Question: at which biaxial strain in the (001) plane does the volume per atom of ZnCd2S3 (I-4m2) reach 23.744 Å³, within 0.050 Å³? Calculations with PBE in VASP are used to answer it. Only the settings -3, -1.5, 0, +1.5 and +3 % are accessible to the calculations.

The first run, at 0 %, gives 23.993 Å³. With the result too high, the search turns to the side indicated by physics: stretching a crystal usually gives it more volume. Accordingly, −3 % is run next and returns 23.431 Å³. Fitting a straight line to the last two results puts the target near −1.3 %. The run is made at −1.5 %, the nearest available setting, and gives 23.725 Å³. This is within the tolerance of the target, and the search stops after three runs.